## Screening crystals of space group P-4m2 for a target Young's modulus

The task is to find, among 8 crystals of space group P-4m2, one whose Young's modulus is 76.7 GPa, within 2.0 GPa. I calculate candidates one by one with PBE+D3 in SIESTA. The volume per atom of each candidate is known from earlier calculations and appears in the table below.

```
candidate  volume per atom (Å³)
HgCdTe2                  34.346
AlInAs2                  26.180
MgHgS2                   24.288
MgHgI4                   41.468
CdHgS2                   25.056
GaAlSb2                  29.804
GaInP2                   23.515
Ga2AsP                   22.178
```

For crystals of space group P-4m2, earlier results show the Young's modulus mostly falling as the volume per atom rises. I use this to pick the next candidate.

The first candidate is HgCdTe2, with a Young's modulus of 39.6 GPa. That is too low, so I take a crystal with a smaller volume per atom next: AlInAs2, whose volume per atom is 26.180 Å³. It gives 82.5 GPa. The value is too high. Next is GaAlSb2, with a larger volume per atom of 29.804 Å³, and it gives 77.8 GPa. It falls within the tolerance, so this crystal is the one, found after three runs.